The 11 films with (11-20) faces that contain carbon are searched for an electron affinity of 2.63 eV, within 0.07 eV, by calculating one candidate at a time with PBEsol in VASP 6.6.1. Earlier calculations provide the band gap of every candidate, listed below.

| candidate | crystal structure | film | band gap (eV) |
|---|---|---|---|
| Ga4C3(11-20) | R-3m | 8.4 Å | 0.4 |
| CdSiCS(11-20) | P3m1 | 8.3 Å | 0.6 |
| MgSnCS(11-20) | R3m | 3.8 Å | 0.9 |
| B2CS(11-20) | R3m | 7.2 Å | 0.5 |
| SnC(11-20) | wurtzite | 10.7 Å, H-capped | 1.9 |
| Ge7C(11-20) | P3m1 | 3.8 Å | 0.4 |
| ScAlTeC(11-20) | R3m | 3.8 Å | 1.4 |
| RbKPtC2(11-20) | – | 10 Å, Rb at the surface | 0.7 |
| ZrSiC2(11-20) | P6_3mc | 8.2 Å | 0.9 |
| VGaC2(11-20) | R3m | 9.8 Å | 0.6 |
| Ga2CS(11-20) | R3m | 10.5 Å | 1.0 |

For films with (11-20) faces that contain carbon, earlier results link a larger band gap mostly to a smaller electron affinity. The search uses this to choose candidates.

The first candidate is CdSiCS(11-20), with an electron affinity of 4.04 eV. This is too high, so a crystal with a larger band gap comes next: ScAlTeC(11-20), with 1.4 eV. It gives 3.70 eV. The result is too high, so SnC(11-20) follows, with a larger band gap of 1.9 eV. It yields 2.61 eV. The result is within the tolerance, and this crystal is the one sought.